# Which of the selenium-doped crystals that contain nitrogen has the wanted substitution energy

Target: a substitution energy of 6.36 eV, within 0.10 eV. The candidates are 11 selenium-doped crystals that contain nitrogen. We run r2SCAN calculations in the unnamed plane-wave code, one crystal after another.

The distance to the site's neighbours of every candidate is already known from earlier calculations. Here they are.

| candidate | crystal structure | defect | mean distance to neighbours (Å) |
|---|---|---|---|
| Zn2PN3 | Cmc2_1 | Se-doped, cell of 36 atoms | 2.32 |
| Ga6PN5 | Cm | Se-doped, cell of 24 atoms | 2.41 |
| InN | wurtzite | Se-doped, cell of 48 atoms | 2.10 |
| YSc2InN4 | I-4m2 | Se-doped, cell of 32 atoms | 2.55 |
| AlIn5N6 | P3m1 | Se-doped, cell of 36 atoms | 2.59 |
| SiGe5N8 | Pm | Se-doped, cell of 28 atoms | 2.48 |
| GeN2 | Pa-3 | Se-doped, cell of 24 atoms | 1.78 |
| Ti2N | I4_1/amd | Se-doped, cell of 30 atoms | 2.33 |
| Ti6CN5 | C2/m | Se-doped, cell of 24 atoms | 2.39 |
| ZrN | rock salt | Se-doped, cell of 54 atoms | 2.55 |
| Zr2CN | R-3m | Se-doped, cell of 28 atoms | 2.56 |

For selenium-doped crystals that contain nitrogen, earlier results link distance to the site's neighbours and substitution energy. As the distance to the site's neighbours rises, the substitution energy usually falls. The choice follows that link. Candidate 1 is Se-doped SiGe5N8. It gives 3.79 eV. Too low. We move to a smaller distance to the site's neighbours and try Se-doped InN (2.10 Å). The result is 4.52 eV. Below target. The next choice is Se-doped GeN2, with a smaller distance to the site's neighbours of 1.78 Å. Its result is 6.33 eV. The result is close enough to the target. So this crystal is the one we wanted.